The task: find, among 13 crystals that contain yttrium, a crystal whose effective electron mass comes within 0.020 mₑ of 0.324 mₑ. SIESTA computes one candidate after the other with PBE. The structures come from an earlier relaxation with PBEsol. Earlier calculations already give the band gap of each candidate, listed below.

| candidate | structure | band gap (eV) |
|---|---|---|
| Y2ScGaN4 | R3m | 0.540 |
| YAl4GaN6 | Cm | 2.864 |
| YSc2Ga3N6 | Cm | 0.980 |
| Y2AlGa2N5 | Cm | 1.823 |
| Y2AlInN4 | R3m | 0.974 |
| YSc2InN4 | I-4m2 | 0.712 |
| Y2ScAlGaN5 | Cm | 0.989 |
| YAl6GaN8 | C2/m | 2.733 |
| YSc2Al3N6 | Cm | 0.817 |
| LaYGa2O6 | P4/mmm | 3.073 |
| YTaSi2O8 | I-4m2 | 3.425 |
| YAlO3 | R3 | 4.140 |
| YAlGa2N4 | Pm | 1.765 |

For crystals that contain yttrium, earlier results link the two properties: where the band gap is larger, the effective electron mass is mostly larger too. That pattern steers the search.

1. The search starts with YTaSi2O8. Its effective electron mass is 1.892 mₑ.
2. Too high. We turn to Y2ScGaN4, whose band gap is smaller at 0.540 eV, and obtain 0.295 mₑ.
3. A straight line through the last two results puts the target at a band gap of about 0.592 eV. Of the remaining candidates, YSc2InN4 comes nearest with 0.712 eV, and it gives 0.284 mₑ.
4. The result for YSc2InN4 moves away from the target, against the rule of thumb, so the band gap is not all that counts. The search continues. Since the value lies below the target, we choose YSc2Al3N6 for its larger band gap, 0.817 eV. Its result is 0.336 mₑ.

This crystal fits the target, and the search finishes after four runs.